**Locating the thickness of a film with (001) faces that yields a desired electron affinity for MgO (rock salt)**

At which thickness of a film with (001) faces does the electron affinity of MgO (rock salt) reach 1.908 eV, within 0.020 eV? We answer this with LDA calculations in CP2K. Runs can be carried out only at 4.2, 6.2, 8.3 and 10.4 Å, with no intermediate settings.

A first calculation at 6.2 Å returns 1.726 eV. With the result below the target and only one point available, a run at 4.2 Å tests the direction. It returns 1.905 eV. The result is close enough to the target of 1.908 eV, so no further runs are needed.